We searched 12 crystals of space group P-6m2 for one with a Debye temperature of 499 K, within 20 K, computing the Debye temperature of each candidate in turn with PET-MAD-S 1.6 in UPET 0.3.1. The mean nearest-neighbour distance of every candidate is available from earlier calculations and is collected here.

```json
[
  {"candidate": "RbPb2PBr2", "mean nearest-neighbour distance (Å)": 3.1519},
  {"candidate": "AlRuWC", "mean nearest-neighbour distance (Å)": 2.2408},
  {"candidate": "TaRuWC", "mean nearest-neighbour distance (Å)": 2.2925},
  {"candidate": "Zr2TaNbN4", "mean nearest-neighbour distance (Å)": 2.2296},
  {"candidate": "Ba2Ag2BiSb", "mean nearest-neighbour distance (Å)": 3.1110},
  {"candidate": "W3Mo2N5", "mean nearest-neighbour distance (Å)": 2.1626},
  {"candidate": "Zr3HfNb4N8", "mean nearest-neighbour distance (Å)": 2.2332},
  {"candidate": "Ba2Cu2AsP", "mean nearest-neighbour distance (Å)": 2.7581},
  {"candidate": "TaNb2C3", "mean nearest-neighbour distance (Å)": 2.1279},
  {"candidate": "Ta4NbN5", "mean nearest-neighbour distance (Å)": 2.2161},
  {"candidate": "KSr2AsBr2", "mean nearest-neighbour distance (Å)": 3.2057},
  {"candidate": "TaRuGe", "mean nearest-neighbour distance (Å)": 2.5925}
]
```

In earlier results for crystals of space group P-6m2, the Debye temperature was mostly lower where the mean nearest-neighbour distance was larger. The search uses this as a guide.

We started with TaRuGe, which gives 267 K. This is too low, so we turned to a crystal with a smaller mean nearest-neighbour distance: TaNb2C3, whose mean nearest-neighbour distance is 2.1279 Å, gives 512 K. The result falls within the tolerance, so this is the crystal the search was looking for.